This memo tracks a search on Zr3TiN2 (Pm). The biaxial strain in the (010) plane is varied until the in-plane stress is -9.04 GPa within 0.80 GPa. All runs use PET-MAD-S 1.6 in UPET 0.3.1. Runs are possible at -2.4, -1.2, +1.2 and +2.4 % only.

At -1.2 %, the first calculation gives -4.25 GPa. The last result was too high. The next step follows because more stretching needs more tensile stress. It is -2.4 %, which gives -8.85 GPa. The result is close enough to -9.04 GPa. The search ends here, after two runs.